The aim is to find the biaxial strain in the (001) plane that brings the mean nearest-neighbour distance of HfTi3O8 (C2/m) to 1.987 Å, within 0.002 Å. We answer this with PET-OMat-S in UPET 0.3.1. The available settings are limited to 0, +1.2, +2.4 and +3.6 %.

Our starting point is 0 %, with a result of 1.977 Å. So far the result is too low. From physics, stretching a crystal usually moves its atoms apart. This points to +1.2 %, and the run gives 1.988 Å. This satisfies the tolerance, and the search concludes.